The aim is a crystal with a formation energy of -0.7534 eV/atom, within 0.0300 eV/atom, chosen from 13 crystals that contain vanadium. Candidates are calculated one by one with PBE+D3(BJ) in GPAW 26.7.0.

I start from the volume per atom of the candidates, which is known from earlier calculations:

| candidate | structure | volume per atom (Å³) |
|---|---|---|
| TiVWMoS8 | Pmm2 | 17.280 |
| VMoTe3S | P3m1 | 21.983 |
| Ti3VS8 | P2/m | 17.446 |
| ZrVSe2S2 | P3m1 | 20.301 |
| NbVTeS3 | P3m1 | 19.270 |
| VBiSe2S2 | Pm | 22.249 |
| VTeSe | P-6m2 | 21.268 |
| V2W2Se5S3 | Pm | 18.500 |
| VS2 | CdI2 type | 16.010 |
| VGaSe2S2 | Pm | 19.485 |
| HfTaVTe6 | P3m1 | 25.694 |
| VSbAs2F2 | P-6m2 | 16.590 |
| VWTe2S2 | P-6m2 | 20.072 |

Among crystals that contain vanadium, a larger volume per atom has mostly gone with a higher formation energy in earlier results, so I let that steer the search. To begin, I calculate VTeSe and obtain a formation energy of -0.4723 eV/atom. That is too high, so I turn to a crystal with a smaller volume per atom: V2W2Se5S3, at 18.500 Å³. It gives -0.7412 eV/atom. That is within the tolerance, so this is the crystal I was looking for.